Search over biaxial strain in the (0001) plane for a target density in In2S3 (R-3c)

We asked at which biaxial strain in the (0001) plane the density of In2S3 (R-3c) reaches 4.68 g/cm³, to within 0.01 g/cm³, and answered this with PBE calculations in VASP. The setting can take only the values 0, +0.8, +1.6 and +2.4 %, and no other values were available for the calculations.

Starting at 0 %, we obtain 4.72 g/cm³. At this point the value is too high. It is known that stretching a crystal usually lowers its density. Following this, we chose +1.6 %, which gives 4.64 g/cm³. A straight line through the last two runs reaches the target at about +0.80 %. The nearest available setting is +0.8 %, which gives 4.68 g/cm³. That result lies within the tolerance, so the search stops after three runs.